The aim here is to find the biaxial strain in the (0001) plane at which LaCoO3 (R-3c) has a strain normal to the plane of 0.447 %, give or take 0.090 %. Each run uses PBEsol in VASP. For this, the options are -1, -0.5, +0.5 and +1 %, with nothing outside that list.

First up is -1 %, giving 0.910 %. The current value is too high. It is known that a crystal that is stretched in a plane usually gets thinner across it, so +0.5 % is the sensible next setting. It gives -0.438 %. The last two runs, joined by a straight line, suggest about -0.48 %. At -0.5 %, the nearest setting on offer, the result is 0.452 %. That falls within tolerance, which finishes the search in three runs.